# Searching crystals that contain selenium for a chosen transverse speed of sound

The aim is to find, among 11 crystals that contain selenium, a crystal with a transverse speed of sound of 1.835 km/s, allowing 0.030 km/s. Calculations with PET-MAD-S 1.6 in UPET 0.3.1 are done for one candidate after another. Earlier calculations give the volume per atom of each candidate, as listed in the following table.

| candidate | volume per atom (Å³) |
|---|---|
| Zn3Cd3Te4Se2 (Pm) | 29.619 |
| Cd2Cu4Si2Te3Se5 (Cm) | 24.885 |
| MgHgTeSe (Pmm2) | 31.206 |
| Ag2SnSeS2 (Cmc2_1) | 25.610 |
| GeSe (R3m) | 23.569 |
| Mg2Cd4Se3S3 (P3m1) | 26.201 |
| Cd2Hg2SeS3 (Pmm2) | 26.617 |
| Bi2Sb2Te5Se (Pm) | 34.157 |
| Mg5HgTe4Se2 (P3m1) | 31.468 |
| AlCuSeS (R3m) | 20.070 |
| SnPb2TeSe2 (I4/mmm) | 30.569 |

Earlier results give a useful pointer here: among crystals that contain selenium, those with a larger volume per atom tend, in most cases, to have a lower transverse speed of sound.

1. A first calculation on Bi2Sb2Te5Se yields 1.405 km/s.
2. Being below the target, this result leads us to Zn3Cd3Te4Se2, which has a smaller volume per atom of 29.619 Å³. The calculation returns 1.819 km/s.

The search thus ends with this crystal, which matches the target of 1.835 km/s within the tolerance. In total it took two runs.